The task is to pick from 14 crystals of four elements the one whose electronic permittivity is 4.74, to within 0.20. Each candidate in turn is calculated with r2SCAN, using the unnamed plane-wave code. Earlier calculations give the minimum direct gap of each candidate:

| candidate | structure | minimum direct gap (eV) |
|---|---|---|
| ZnCd3Se2S2 | Cmm2 | 1.36 |
| La2MgGeO6 | R-3 | 5.00 |
| Zn2AlAgSe4 | I-42m | 1.66 |
| Sc3AlInN5 | Cm | 1.81 |
| Mg2SiSnN4 | I-4 | 2.96 |
| YSc3InN5 | R3m | 1.71 |
| CsPH2O4 | P2_1 | 6.06 |
| Al2GaInN4 | Pm | 2.11 |
| AlGa2AsP2 | C222_1 | 1.78 |
| Mg2TaAlO6 | Fm-3m | 2.47 |
| Zr2As3PS12 | Pm | 1.61 |
| Si2Ge3SnN8 | Pm | 2.79 |
| NaMg2AlTe4 | I-42m | 2.87 |
| Li2CuPS4 | I-4 | 2.39 |

Among crystals of four elements, those with a larger minimum direct gap mostly have a lower electronic permittivity, according to earlier results. The search follows this. The first candidate is Li2CuPS4. Its electronic permittivity comes out as 5.21. Since the value is too high, the next candidate has a larger minimum direct gap. That is Si2Ge3SnN8, with 2.79 eV. Its result is 4.67. The target was 4.74, and this crystal meets it. We stop after two runs.